## Strain along [0001] under uniaxial stress as a route to a target mean nearest-neighbour distance in GaAlN2 (P3m1)

The aim is to find the strain along [0001] under uniaxial stress at which GaAlN2 (P3m1) has a mean nearest-neighbour distance of 1.920 Å, within 0.001 Å. Each run is a CHGNet 0.3.0 calculation in the chgnet package. Runs can only be done at 0, +1, +2 and +3 %.

Starting at 0 %, the calculation gives 1.918 Å. The current result is too low, and stretching a crystal usually moves its atoms apart. The search therefore continues with +2 %, which gives 1.924 Å. By a linear estimate from the last two runs, the target lies at about +0.7 %. The next run uses the nearest setting, +1 %, and gives 1.920 Å. This result is close enough to the target, so no further run is needed.

The following table gives each run in sequence, from first to last.

| strain (%) | mean nearest-neighbour distance (Å) |
|---|---|
| 0 | 1.918 |
| 2 | 1.924 |
| 1 | 1.920 |